The aim is the pressure at which Y2ScAlN4 (P2/m) has a lattice parameter c of 5.6359 Å, within 0.0030 Å. Runs with SevenNet-l3i5 in SevenNet 0.13.0 are used to find it. Runs are available only at 0, 2, 4 and 6 GPa.

Starting at 0 GPa gives a value of 5.7049 Å. It is known that pressure usually shortens the lattice parameters. The value so far being too high, 4 GPa was chosen next and gave 5.6580 Å. A straight line through the last two runs reaches the target at about 5.9 GPa. The nearest available setting, 6 GPa, gives 5.6368 Å. The value is close enough to the target, so no further run is needed. The search took three runs.